The search covers 11 crystals that contain copper, with a target mean nearest-neighbour distance of 2.57 Å and a tolerance of 0.02 Å. The mean nearest-neighbour distance of one candidate at a time is calculated with PBEsol in VASP 6.6.1. For every candidate, the mean atomic mass is known in advance, as listed here.

| candidate | structure | mean atomic mass (u) |
|---|---|---|
| CdCuO2 | P4/nmm | 52 |
| Ni2CuMo | Heusler | 69 |
| CuBi | rock salt | 136 |
| CaCu4As2 | R-3m | 63 |
| Cu2P2S7 | C2/m | 38 |
| InCu2Au | F-43m | 110 |
| Mn2Cu3 | I4/mmm | 60 |
| Al2NiCu | P4/mmm | 44 |
| ZnCu6Ge | P-6m2 | 65 |
| NiCuSn2 | P-3m1 | 90 |
| AlCu2Ru | Heusler | 64 |

Among crystals that contain copper, those with a higher mean atomic mass have mostly had a larger mean nearest-neighbour distance in earlier results, and the search uses this as a guide.

1. For Al2NiCu, the first candidate, the mean nearest-neighbour distance comes out as 2.50 Å.
2. With the result too low, the search turns to a higher mean atomic mass. Mn2Cu3, with 60 u, gives 2.51 Å.
3. The value lies below the target, so Ni2CuMo, whose mean atomic mass is higher at 69 u, is calculated next. It gives 2.49 Å.
4. The result for Ni2CuMo moved away from the target, contrary to the working rule, so the mean atomic mass does not determine the outcome alone. The search continues. With the result too low, the search turns to a higher mean atomic mass. NiCuSn2, with 90 u, gives 2.56 Å.

The search ends here, since this crystal meets the target within the tolerance.